# Au (fcc): the uniaxial strain along z required for a prescribed volume per atom

To determine at which uniaxial strain along z the volume per atom of Au (fcc) comes to 16.58 Å³ (within 0.03 Å³), we performed a series of LDA calculations with the unnamed code. Runs can be carried out only at -3, -0.5, 0 and +2.5 %, with no intermediate settings.

The first run, at -0.5 %, gives 16.50 Å³. With the current value too low, the choice of the next setting follows from the fact that stretching a crystal usually gives it more volume. Accordingly, 0 % is calculated next and yields 16.58 Å³. With this result inside the tolerance, the search stops, having taken two runs in total.